# Reaching a target lattice parameter c for MnBrN (P-6m2) by adjusting the pressure

The target is a lattice parameter c of 10.084 Å for MnBrN (P-6m2). A deviation of up to 0.020 Å is acceptable. We change the pressure and calculate with rVV10 in the unnamed code. Keep in mind that only a few settings are available. They are 0, 1, 2, 3 and 4 GPa.

The first run is at 0 GPa. It gives 10.456 Å. The current value is too high. Here the physics helps, since pressure usually shortens the lattice parameters. The next setting is therefore 2 GPa. It gives 10.135 Å. The direction was correct, but the step was too small. So we try 4 GPa. The result is 9.935 Å. One result is above the target and one is below. They come from 2 GPa and 4 GPa. So we run at 3 GPa, between them, and obtain 10.026 Å. Between 2 GPa and 3 GPa there are no more settings to try. The target of 10.084 Å sits between their two results. Both results fall outside the tolerance. We report 2 GPa as the closest, with 10.135 Å. A straight line through both results meets the target near 2.5 GPa.